Using SevenNet-0 in SevenNet 0.13.0, I searched 11 crystals of two elements for a transverse speed of sound of 1.22 km/s, within 0.05 km/s, one calculation at a time.

Here is the mean atomic mass of each candidate, known in advance:

<table>
<tr><th>candidate</th><th>structure</th><th>mean atomic mass (u)</th></tr>
<tr><td>Co3Rh</td><td>Cmc2_1</td><td>69.9</td></tr>
<tr><td>Al5Ag2</td><td>R-3m</td><td>50.1</td></tr>
<tr><td>MnIr</td><td>P4/mmm</td><td>123.6</td></tr>
<tr><td>InBi</td><td>zinc blende</td><td>161.9</td></tr>
<tr><td>MgO</td><td>zinc blende</td><td>20.2</td></tr>
<tr><td>Al2Co</td><td>CdI2 type</td><td>37.6</td></tr>
<tr><td>ZnSe</td><td>wurtzite</td><td>72.2</td></tr>
<tr><td>AlPd</td><td>R-3m</td><td>66.7</td></tr>
<tr><td>VZn3</td><td>Cu3Au type</td><td>61.8</td></tr>
<tr><td>Pd4B3</td><td>C2/c</td><td>65.4</td></tr>
<tr><td>Hf2V</td><td>P-6m2</td><td>136.0</td></tr>
</table>

In earlier results for crystals of two elements, a higher mean atomic mass is mostly paired with a lower transverse speed of sound. I used that pattern to decide which candidate to try.

I began with Co3Rh and got 2.39 km/s.

That is too high, so next comes a crystal with a higher mean atomic mass: MnIr, with 123.6 u. It gives 2.29 km/s.

The value is too high, so the next candidate has a higher mean atomic mass: InBi, at 161.9 u, giving 1.24 km/s.

So this is the crystal the search was meant to find.